At which pressure does the volume per atom of TiSi2GeO8 (P3m1) reach 18.22 Å³, within 0.10 Å³? We answer this with r2SCAN calculations in VASP. The choice of setting is limited to 0, 5, 10, 15 and 20 GPa.

At 0 GPa, the first run gives 19.51 Å³. So far the value is too high. We know that pressure lowers the volume per atom. The search therefore moves to 5 GPa and obtains 18.80 Å³. From a straight line through the last two points, the target lies at about 9.1 GPa. The run at 10 GPa gives 18.20 Å³. This is within the tolerance, so the search ends.